# Screening nickel-doped crystals that contain nitrogen by change in volume per atom

We calculate the change in volume per atom of 11 nickel-doped crystals that contain nitrogen one after the other with MACE-MPA-0 in MACE 0.3.16, until a value lies within 0.070 % of 0.508 %. The candidates and their distances to the site's neighbours, as obtained in earlier calculations, are as follows.

| candidate | crystal structure | defect | mean distance to neighbours (Å) |
|---|---|---|---|
| SiN2 | Pa-3 | Ni-doped, cell of 48 atoms | 1.926 |
| GaN | zinc blende | Ni-doped, cell of 32 atoms | 2.037 |
| VMoN2 | P6_3/mmc | Ni-doped, cell of 32 atoms | 2.124 |
| Zr2HfCrN4 | R3m | Ni-doped, cell of 32 atoms | 2.267 |
| V2N3 | P-3m1 | Ni-doped, cell of 35 atoms | 2.117 |
| NbN | WC type | Ni-doped, cell of 36 atoms | 2.295 |
| Ge3N4 | P6_3/m | Ni-doped, cell of 42 atoms | 1.891 |
| Ga5InN6 | R3 | Ni-doped, cell of 24 atoms | 2.012 |
| CuPN2 | I-42d | Ni-doped, cell of 32 atoms | 1.904 |
| BN | wurtzite | Ni-doped, cell of 72 atoms | 1.804 |
| AlN | zinc blende | Ni-doped, cell of 54 atoms | 2.074 |

Earlier results show a trend for nickel-doped crystals that contain nitrogen. Those whose distance to the site's neighbours is larger mostly have a smaller change in volume per atom, and this guides the selection. The first candidate is Ni-doped AlN, with a change in volume per atom of 0.053 %. To bring the value up, Ni-doped Ga5InN6 is chosen for its smaller distance to the site's neighbours of 2.012 Å. It yields 0.461 %. The search therefore ends: this is the crystal sought.